Target: an ionisation energy of 6.1 eV within 0.1 eV, among 10 films that contain magnesium. Each candidate is calculated in turn with HSE06@PBE in GPAW. The structures used here are those relaxed with r2SCAN. Values of band gap for the candidates, taken from earlier calculations:

| candidate | crystal structure | film | band gap (eV) |
|---|---|---|---|
| NaMgSb(100) | P4/nmm | 11.5 Å | 1.4 |
| MgHf2O5(001) | Cmcm | 15.5 Å | 5.2 |
| Mg3P2(111) | Pn-3m | 10.4 Å | 2.1 |
| MgS(001) | rock salt | 15.5 Å | 3.9 |
| MgCdTe2(11-20) | P3m1 | 9.2 Å | 2.7 |
| MgCd2C3N6(010) | C2/m | 10.3 Å | 3.4 |
| MgZn2Te3(100) | Imm2 | 6.5 Å | 2.5 |
| Mg3Se2S(10-10) | P-3m1 | 9.8 Å | 1.6 |
| Mg3HgSe2S2(11-20) | P3m1 | 8.3 Å | 3.0 |
| MgZn2Cd3O6(10-10) | P31m | 10.1 Å | 2.3 |

In earlier results for films that contain magnesium, the ionisation energy is mostly higher where the band gap is larger. Candidates are chosen accordingly. For MgZn2Te3(100), the first candidate, the ionisation energy is 5.9 eV. This is too low, so a crystal with a larger band gap comes next: MgCdTe2(11-20), with 2.7 eV. It gives 6.1 eV. The result is within the tolerance, and this crystal is the one sought.